Candidates are calculated one after another until one has a shear modulus of 96 GPa, within 3 GPa. The pool holds 11 crystals of space group Pm that contain nitrogen. The method is PET-MAD-S 1.6 in UPET 0.3.1. Earlier calculations provide the volume per atom for all candidates. The table gives them.

```
candidate     volume per atom (Å³)
Sc6AlIn3N10                 11.367
Hf3Si3N8                    13.159
Al2Ga4SbN5                  13.259
La4HN3F2                    17.349
AlGa3In4SbN7                14.778
ZrSi3Ge2N8                  12.133
Nb3Ga3N8                    13.886
Ga3BiN4                     13.281
YSc3Al2N6                   11.565
Hf2SiGe3N8                  13.406
In4SbAs2N                   25.937
```

The choice of candidate follows a rule for crystals of space group Pm that contain nitrogen. In earlier results, a larger volume per atom mostly came with a lower shear modulus.

First, Ga3BiN4 is calculated. It gives 32 GPa. The result falls short. Next comes Sc6AlIn3N10, with a smaller volume per atom of 11.367 Å³. The calculation gives 131 GPa. The linear estimate from the last two results is a volume per atom of roughly 12.044 Å³. ZrSi3Ge2N8, with 12.133 Å³, is the closest of those left, and its result is 32 GPa. The target is higher. Hence YSc3Al2N6 is tried, whose volume per atom is smaller at 11.565 Å³. Its value is 96 GPa. This crystal is the one that was looked for.